# Y2HfTiO7 (Cm): setting the volume per atom with the pressure

Using r2SCAN in the unnamed plane-wave code, we look for the pressure that brings the volume per atom of Y2HfTiO7 (Cm) to 12.40 Å³, with a tolerance of 0.04 Å³. The available settings are limited to 0, 2.5, 5 and 10 GPa.

At 0 GPa, the first calculation yields 12.61 Å³. Our current value is too high, and pressure lowers the volume per atom. The search therefore moves to 2.5 GPa, which gives 12.38 Å³. This lies within the tolerance around the target of 12.40 Å³, and the search stops after two runs. An interpolation between the runs puts exactly 12.40 Å³ at about 2.28 GPa.